This search asks at which shear strain between [11-20] and [1-100] CdCN2 (R-3m) reaches a minimum optical phonon frequency of 195 cm⁻¹, within 1 cm⁻¹. The unnamed code with r2SCAN+D3(BJ) supplies the values. Only the settings 0, +1.2, +2.4 and +3.6 % are available for a run, and the search stays within them.

At 0 %, the first calculation yields 201 cm⁻¹. The search starts at the end of the available range, but the value there is too high. As a result, every remaining candidate lies on one side, and +2.4 % comes next. It yields 196 cm⁻¹. This meets the target of 195 cm⁻¹ within the tolerance, after two runs in total.